Target: a volume per atom of 13.0 Å³ (tolerance 0.6 Å³) among 12 crystals of space group Pnma. I run r2SCAN+D3(BJ)-ATM in the unnamed plane-wave code on one candidate after another.

The candidates with their known mean atomic mass:

| candidate | mean atomic mass (u) |
|---|---|
| LaLuSe3 | 110 |
| MoSeS | 69 |
| Li3PO4 | 14 |
| CsCSN | 48 |
| LaScO3 | 46 |
| LaLuO3 | 72 |
| ZrS2 | 52 |
| PdGe | 90 |
| LaLuS3 | 82 |
| SrHfO3 | 63 |
| LaTiO3 | 47 |
| AgSbS | 87 |

In earlier results for crystals of space group Pnma, mean atomic masses and volumes per atom mostly rise together, a higher mean atomic mass with a larger volume per atom. That guides which candidate I try.

I begin with CsCSN and get 26.1 Å³.

The result is too high. Next is Li3PO4, with a mean atomic mass of 14 u, which is lower. It gives 9.6 Å³.

The result is too low. Next is LaScO3, with a mean atomic mass of 46 u, which is higher. It gives 13.2 Å³.

This is the crystal I was looking for, and the search ends after three runs.